## Picking out one of the bismuth-doped crystals that contain sulfur with a given maximum gap near the Fermi level

Which of these 8 bismuth-doped crystals that contain sulfur has a maximum gap near the Fermi level of 1.3 eV, give or take 0.1 eV? We go through them one by one, computing the maximum gap near the Fermi level with PBE in Quantum ESPRESSO. Here is the distance to the site's neighbours for each candidate, taken from earlier calculations:

```
candidate  crystal structure                             defect  mean distance to neighbours (Å)
Sn3Se4S2                   –  Bi-doped, sheet, cell of 27 atoms                           2.8128
MoS2                       –  Bi-doped, sheet, cell of 36 atoms                           2.7023
Sr4Se3S                 R-3m         Bi-doped, cell of 32 atoms                           3.2501
Cd6SeS5                 P3m1         Bi-doped, cell of 36 atoms                           2.8192
K2S             antifluorite         Bi-doped, cell of 24 atoms                           3.4878
Rb2TeS                    P3         Bi-doped, cell of 36 atoms                           2.5677
CdSnS3                   R-3         Bi-doped, cell of 30 atoms                           2.7845
SnS2                   Fd-3m         Bi-doped, cell of 24 atoms                           2.7580
```

We lean on earlier results for bismuth-doped crystals that contain sulfur here, which show that those with a larger distance to the site's neighbours mostly also have a larger maximum gap near the Fermi level.

We start with Bi-doped Cd6SeS5, and its maximum gap near the Fermi level comes out as 1.1 eV. The value is too low. The next choice is therefore Bi-doped Sr4Se3S, which has a larger distance to the site's neighbours of 3.2501 Å, and its result is 1.3 eV. With that result, close to 1.3 eV, this crystal is the one the search was looking for.